LaOF (P4/nmm): setting the mean nearest-neighbour distance by changing the strain along [110] under uniaxial stress

The target is a mean nearest-neighbour distance of 2.485 Å for LaOF (P4/nmm), with a tolerance of 0.001 Å. The strain along [110] under uniaxial stress is varied, and each setting is calculated with MACE-MPA-0 in MACE 0.3.16. Only the values -3.6, -2.4, -1.2 and 0 % can be sampled in the calculations.

The starting point is −1.2 %. It gives 2.480 Å.

The value so far is too low. We know that stretching a crystal usually moves its atoms apart. The next run therefore used 0 %. It gave 2.485 Å. This is within the tolerance of the target. The search ends here.